The transverse speed of sound of 14 crystals that contain phosphorus is computed candidate by candidate at the PET-MAD-S 1.6 level in UPET until a value of 3.88 km/s within 0.07 km/s is obtained.

The following table gives the mean atomic mass of each candidate, which is known in advance.

\begin{tabular}{lr}
\hline
candidate & mean atomic mass (u) \\
\hline
SnP (I4mm) & 74.84 \\
In6PN5 (Cm) & 65.83 \\
GaIn4As3P2 (Imm2) & 81.57 \\
Al2InPN2 (P3m1) & 37.96 \\
MgCdGe2P4 (I-4) & 50.73 \\
Zn2Pb2SbAsP2 (P1) & 100.47 \\
In4SbAs2P (R3m) & 95.23 \\
Al5Sb2P3 (Cm) & 47.14 \\
Ga4As3P (Amm2) & 66.83 \\
Ga5AsP2N2 (Cm) & 51.35 \\
Ga2InAsP2 (I-4m2) & 65.19 \\
Al2BAs2P (I-4m2) & 40.93 \\
LiZnP (half-Heusler) & 34.43 \\
Hf2AsP (P6\_3/mmc) & 115.72 \\
\hline
\end{tabular}

In previous results for crystals that contain phosphorus, the mean atomic mass and the transverse speed of sound tend to move in opposite directions, so a higher mean atomic mass is taken to indicate a lower transverse speed of sound when candidates are selected.

Calculation of the first candidate, Al5Sb2P3, gives 3.39 km/s.

As the result is too low, LiZnP is calculated next, its mean atomic mass of 34.43 u being lower. It yields 3.88 km/s.

With this value, the target of 3.88 km/s is reached, and this crystal was taken as the answer after two runs.